Screening crystals of the CsCl type for a given Young's modulus

Question: which of 9 crystals of the CsCl type reaches a Young's modulus of 55 GPa, within 2 GPa? I compute candidates one by one using CHGNet 0.3.0 in the chgnet package.

For each candidate, the volume per atom is already known from earlier calculations:

```
candidate,volume per atom (Å³)
MgSc,22.9
MnAu,16.7
LaZn,26.5
LuZn,21.5
ScRu,16.6
AlIr,13.7
HfV,17.9
MnNi,12.4
LuMg,26.0
```

Earlier results for crystals of the CsCl type show that those with a larger volume per atom mostly have a lower Young's modulus. I use this to guide the choice.

My first run is for LaZn. The Young's modulus is 22 GPa.

Below the target, so the next candidate should have a smaller volume per atom. MgSc, at 22.9 Å³, gives 20 GPa.

The run for MgSc goes against the tendency. Other factors besides the volume per atom matter. Since the value falls short, I move to a smaller volume per atom and choose HfV (17.9 Å³). The result is 56 GPa.

That puts it within the tolerance of the target, so this is the crystal sought, found after three runs.